The task is to find, among 16 crystals that contain aluminium, one with a maximum zone-centre phonon frequency without LO shift of 210.4 cm⁻¹, within 20.0 cm⁻¹. Candidates are calculated one by one with MACE-MPA-0 in MACE 0.3.16.

The table lists the volume per atom of each candidate from earlier calculations.

```
candidate,volume per atom (Å³)
TiTaAl2 (Cmmm),16.325
Al3Ga2AsP4 (R3m),21.250
AlGa5Sb3As3 (P3m1),26.626
Cr6AlGa (Pm-3),12.274
Al3CuP2Te2 (P-4m2),24.181
Al5SbAs5P (Cm),23.746
LaScAl2O6 (Imm2),10.544
Al7GaNi4 (R3m),15.216
Mn2AlCu (Pmmm),13.033
Li2AlRhO4 (P-3m1),11.272
La2YAl3O9 (Cmmm),10.826
La2YAlO6 (P-6m2),15.492
AlCuIr (Imma),14.490
AlGa (P4/mmm),17.241
Al5GaN6 (P31m),10.847
Eu2ZnAl3 (R-3m),21.688
```

Earlier results for crystals that contain aluminium show that a larger volume per atom mostly goes with a lower maximum zone-centre phonon frequency without LO shift. This guides the choice among these candidates.

The search begins with Al7GaNi4. The result is 299.4 cm⁻¹. Too high. Next comes AlGa, whose volume per atom is larger at 17.241 Å³. Its result is 217.8 cm⁻¹. The result matches the target within the tolerance. The search ends with this crystal after two runs.